### A target in-plane stress for AlInCu2O4 (P-3m1): search over the biaxial strain in the (10-10) plane

The in-plane stress of AlInCu2O4 (P-3m1) is to be brought to -4.0 GPa, within 0.7 GPa. The required biaxial strain in the (10-10) plane is found by runs with PBEsol, done in the unnamed code. Calculations can be carried out at -2, -1, +1 and +2 %, and at no other settings.

The search is started at +2 %. The result is 6.4 GPa.

The present value is too high. The side to search is set by a known relation: more stretching needs more tensile stress. Accordingly -1 % is used. It yields -3.5 GPa.

This lies within the tolerance of the target. The search is finished after two runs.